Setting the volume per atom of TaW2MoN4 (P-3m1): a search over biaxial strain in the (0001) plane

At which biaxial strain in the (0001) plane does the volume per atom of TaW2MoN4 (P-3m1) reach 10.02 Å³, within 0.02 Å³? This is answered with r2SCAN calculations in VASP. The available settings are limited to -2.4, -1.6, -0.8 and 0 %.

At 0 % the result is 10.25 Å³. The value is too high. Since stretching a crystal usually gives it more volume, the next setting is -0.8 %, which gives 10.14 Å³.

By a linear estimate the target lies at about -1.67 %. The next run is at the nearest available setting, -1.6 %: 10.02 Å³. The target was 10.02 Å³. This result is within tolerance, and the search stops here.